Goal: the biaxial strain in the (001) plane at which the in-plane stress of Al3InO6 (Cm) reaches −3.422 GPa, within 0.300 GPa. Calculations with PBEsol in VASP 6.6.1 answer this. Calculations can be run at -1.6, -0.8, +0.8 and +1.6 % and at no other settings.

The first run, at +1.6 %, gives 2.320 GPa. It is known that more stretching needs more tensile stress. With the value too high, the next setting is +0.8 %, and it gives 1.277 GPa. The last step moved toward the target without reaching it. At −0.8 %, further on, the result is −1.607 GPa. By a straight line through the last two points, the target lies near −1.81 %. At −1.6 %, the closest available, the result is −3.561 GPa. This is close enough to the target, and the search ends after four runs.